Selection from crystals that contain aluminium by formation energy

The aim is to identify, among 8 crystals that contain aluminium, one with a formation energy of -0.3853 eV/atom (within 0.0300 eV/atom), calculating candidates one after another with r2SCAN in VASP. The mean nearest-neighbour distance of each candidate, known from earlier calculations, is listed in the following table.

| candidate | structure | mean nearest-neighbour distance (Å) |
|---|---|---|
| AlBiO3 | P-3m1 | 2.14 |
| AlCu | NiAs type | 2.49 |
| Al3In2Sb2P3 | Cm | 2.47 |
| Al3Ga4As7 | Cm | 2.45 |
| TiAlPt4 | F-43m | 2.75 |
| Al5BSb6 | P3m1 | 2.58 |
| AlGaCu2Se4 | I-4 | 2.41 |
| Al4NiCuRhRu | Pm | 2.53 |

For crystals that contain aluminium, earlier results indicate that the formation energy is mostly higher where the mean nearest-neighbour distance is larger. This relation was used to choose candidates.

1. First in line is Al5BSb6, yielding -0.0448 eV/atom.
2. Too high. A crystal with a smaller mean nearest-neighbour distance is chosen, Al3In2Sb2P3 (2.47 Å), and gives -0.3911 eV/atom.

This matches -0.3853 eV/atom within the tolerance, and the search ends with this crystal.